Using SevenNet with SevenNet-l3i5, candidates from 9 crystals that contain tellurium are calculated one by one until the maximum zone-centre phonon frequency without LO shift matches 229.1 cm⁻¹ within 10.0 cm⁻¹. Known from earlier calculations, the mean nearest-neighbour distance of each candidate is given in the following table.

```
candidate    structure  mean nearest-neighbour distance (Å)
AlGa3Ag4Te8         C2                                 2.70
Ta4AlTe8         F-43m                                 2.72
MnZnTeO           P3m1                                 2.21
W3TeO12           Pmm2                                 1.89
Be4HgTe5         I-4m2                                 2.51
Al2TeSeS            Cc                                 2.39
Zn5SnTe6          P3m1                                 2.71
FeCoTe2           Imm2                                 2.58
Cd4Te3S           Pmm2                                 2.73
```

To pick the next candidate, we use a trend seen in earlier results for crystals that contain tellurium: a larger mean nearest-neighbour distance mostly comes with a lower maximum zone-centre phonon frequency without LO shift.

1. The search begins with Be4HgTe5, whose maximum zone-centre phonon frequency without LO shift is 462.4 cm⁻¹.
2. That is too high, so the next candidate should have a larger mean nearest-neighbour distance: Cd4Te3S, with 2.73 Å. It gives 229.5 cm⁻¹.

Here the search ends, since this is the crystal we wanted.